The goal is the biaxial strain in the (11-20) plane at which RuBiO3 (R3c) has a volume per atom of 11.791 Å³, to within 0.020 Å³. Each run uses PBEsol in VASP. Only -1, 0, +1 and +2 % are open to calculation.

At +2 %, the result is 11.989 Å³.

The value so far is too high. Since stretching a crystal usually gives it more volume, the next setting is +1 %. It gives 11.889 Å³.

The linear estimate from the last two runs is about 0.0 %. We take 0 %, the nearest available, and obtain 11.787 Å³.

The target is 11.791 Å³, and this result lies within the tolerance. We stop here.